Candidates are drawn from 13 point defects in crystals that contain arsenic, and for each in turn the change in volume per atom is calculated with PET-OMAD-S in UPET 0.3.1. The aim is a value of -1.207 %, within 0.200 %. Values of the distance to the site's neighbours from earlier calculations are given for each candidate in the table below.

| candidate | crystal structure | defect | mean distance to neighbours (Å) |
|---|---|---|---|
| Al3Ga2As5 | R3m | Zn-doped, cell of 30 atoms | 2.4408 |
| SbAsTe2S | R3m | Se-doped, cell of 35 atoms | 2.9334 |
| AlIn6As2P5 | R3m | 5.56% Si | 2.3295 |
| In6AsP5 | P3m1 | Ge-doped, cell of 36 atoms | 2.5793 |
| MgGeAs2 | I-42d | Be-doped, cell of 40 atoms | 2.3196 |
| Al6As | R-3m | 8.33% Ge | 2.6096 |
| AlGa2In3As6 | P3m1 | Te-doped, cell of 36 atoms | 2.7866 |
| BaNi2As2 | I4/mmm | 10% P | 2.1961 |
| SrCuAs | P6_3/mmc | 12.5% Sn | 2.5352 |
| Ba7Ga4As9 | Pmmn | Ge-doped, cell of 40 atoms | 2.4595 |
| In6SbAsP4 | Cm | 25% Se | 2.7550 |
| AlInAsP | Pmm2 | Te-doped, cell of 32 atoms | 2.7775 |
| In2SbAs | P-4m2 | Sn-doped, cell of 32 atoms | 2.7421 |

Earlier results for point defects in crystals that contain arsenic show that those with a larger distance to the site's neighbours mostly have a larger change in volume per atom. This guides the choice of candidate.

1. Starting with SrCuAs with 12.5% Sn, one obtains 2.602 %.
2. With the result above the target, BaNi2As2 with 10% P follows, having a distance to the site's neighbours of 2.1961 Å, which is smaller. Its result is -1.294 %.

With the target of -1.207 % met within the tolerance, the search ends here, after two runs, with this crystal.